The mean nearest-neighbour distance across crystals that contain tin: a search for a set value

Among 11 crystals that contain tin, one with a mean nearest-neighbour distance of 2.6870 Å to within 0.0090 Å is sought. Candidates are calculated one after another, using r2SCAN+D3(BJ) in VASP. The mean atomic mass of each candidate is already known and is listed below.

| candidate | mean atomic mass (u) |
|---|---|
| GeSnSe2S2 (P3m1) | 68.9 |
| SnI4 (P-43m) | 125.3 |
| Sn2SeS3 (P-1) | 68.8 |
| TiSn3Se4S4 (P-3m1) | 70.7 |
| HfSnSe3S (P3m1) | 94.4 |
| SnSeS (R3m) | 76.6 |
| Ge3Sn (R3m) | 84.1 |
| BaHg2SnO5 (P3m1) | 81.9 |
| TiSn3Se8 (P2/m) | 86.3 |
| SiSnS4 (P3m1) | 45.8 |
| HfSnSe3S (Pm) | 94.4 |

The selection relies on a trend seen in earlier results for crystals that contain tin: a higher mean atomic mass mostly accompanies a larger mean nearest-neighbour distance.

For the first candidate, HfSnSe3S (Pm), the mean nearest-neighbour distance comes out as 2.6126 Å. This is below the target, so a crystal with a higher mean atomic mass is taken next: SnI4, with a mean atomic mass of 125.3 u. It gives 2.6845 Å. With this result the target of 2.6870 Å is met within the tolerance, and the search among the crystals ends here.